Out of 11 crystals that contain arsenic, we look for a crystal whose band gap comes to 2.64 eV, allowing 0.05 eV. Its band gap is computed candidate by candidate with PBE in GPAW. It should be kept in mind that the geometries come from a prior relaxation with PBEsol. We already have the mean atomic mass for all candidates, and it is listed below.

```
candidate	structure	mean atomic mass (u)
Al2InSbAs2	I-4m2	73.40
Al3InSb2As2	Pmm2	73.64
GaSb2AsP2	Imm2	75.02
Y2AsN	P3m1	66.69
Al4SbAs2P	Cm	51.31
In3Sb2As	P3m1	110.48
Al2AsP	P-4m2	39.96
HfTiGa2As2	C2	85.94
GaIn3As4	P-43m	89.23
BaSrCd2As4O14	P1	44.25
Ga4SbAs2P3	Cm	64.34
```

Among crystals that contain arsenic, a higher mean atomic mass has mostly gone together with a smaller band gap in earlier results, and the search uses this to decide which candidate to try.

We start with GaSb2AsP2, for which the calculation gives 0.00 eV. That result is too low, so a crystal with a lower mean atomic mass comes next: BaSrCd2As4O14, whose mean atomic mass is 44.25 u. It gives 2.66 eV. Because this result meets the target of 2.64 eV within the tolerance, this crystal is the one the search was after.